To establish the biaxial strain in the (0001) plane at which the density of SiC (R3m) equaled 3.30 g/cm³ to within 0.02 g/cm³, a series of Tersoff calculations was run in LAMMPS 22 Jul 2025. Only the settings -3, -1.5, 0, +1.5 and +3 % were available for the calculations.

At +1.5 %, the initial run resulted in 3.13 g/cm³. It is known that stretching a crystal usually lowers its density. As the current value was too low, 0 % was tried next and yielded 3.21 g/cm³. A straight line through the last two runs reached the target at about -1.7 %. The nearest available setting, -1.5 %, gave 3.30 g/cm³. This met the target of 3.30 g/cm³ within the tolerance, completing the search after three runs.